## Choosing among crystals that contain aluminium to match a set Debye temperature

The aim is to find a crystal among 12 crystals that contain aluminium whose Debye temperature is 228.2 K, accurate to 30.0 K. Candidates are run one at a time with MACE-MPA-0 in MACE 0.3.16.

The table below gives the mean atomic mass of each candidate, which is already known.

```json
[
  {"candidate": "AlGaB4N6", "structure": "Pm", "mean atomic mass (u)": 19},
  {"candidate": "TiAl3Co2", "structure": "P-3m1", "mean atomic mass (u)": 41},
  {"candidate": "NbAl6W", "structure": "Cmmm", "mean atomic mass (u)": 55},
  {"candidate": "AlGa2InSb4", "structure": "P1", "mean atomic mass (u)": 96},
  {"candidate": "TiAlFeCo", "structure": "F-43m", "mean atomic mass (u)": 47},
  {"candidate": "AlFe3N4", "structure": "R3m", "mean atomic mass (u)": 31},
  {"candidate": "Al2Ga2SnO8", "structure": "C2/m", "mean atomic mass (u)": 34},
  {"candidate": "Ba2AlSbO6", "structure": "Fm-3m", "mean atomic mass (u)": 52},
  {"candidate": "TiTaAl3Co", "structure": "Amm2", "mean atomic mass (u)": 61},
  {"candidate": "Zn2Al5", "structure": "C2/m", "mean atomic mass (u)": 38},
  {"candidate": "LiAlO2", "structure": "R-3m", "mean atomic mass (u)": 16},
  {"candidate": "Nd2AlGaO6", "structure": "R-3", "mean atomic mass (u)": 48}
]
```

The choice is guided by earlier results for crystals that contain aluminium, in which candidates with a higher mean atomic mass mostly have a lower Debye temperature. For NbAl6W, the first candidate, the calculated Debye temperature is 543.2 K. The result is too high. Choosing a higher mean atomic mass, we take AlGa2InSb4, whose mean atomic mass is 96 u, and get 224.0 K. This is the crystal we were looking for, so the search ends here.